# Finding the biaxial strain in the (110) plane that gives Ta2Si (I4/mcm) a chosen mean nearest-neighbour distance

For Ta2Si (I4/mcm), I searched for the biaxial strain in the (110) plane that gives a mean nearest-neighbour distance of 2.6088 Å within 0.0030 Å, using calculations with PET-OMAD-S in UPET. I could only run the calculations at 0, +1, +2 and +3 %.

For a starting point I chose +2 %. This gave 2.6181 Å. The value so far was too high. Since stretching a crystal usually moves its atoms apart, I moved to +1 %, which gave 2.6037 Å. So the search ended here. The settings +1 % and +2 % are next to each other, and their results bracket 2.6088 Å without either being close enough. I report +1 % as the closest, with 2.6037 Å. Drawing a straight line between the two results, I estimate that the target would be reached at about +1.4 %.